For MoS2 (R3m), the question is at which strain along [0001] under uniaxial stress the volume per atom reaches 17.49 Å³, within 0.02 Å³. Calculations with PBE+D3(BJ) in VASP answer it one run at a time. The calculations can only be carried out at a fixed set of settings, namely -1, 0, +1 and +2 %.

A first calculation at -1 % yields 17.02 Å³. The value so far is too low. Since stretching a crystal usually gives it more volume, the next setting to try is 0 %, on the side this points to. It gives 17.17 Å³. A linear estimate from the last two runs puts the target near +2.1 %. The nearest setting we can use is +2 %, and it yields 17.48 Å³. This is close enough to the target of 17.49 Å³, so the search stops after three runs.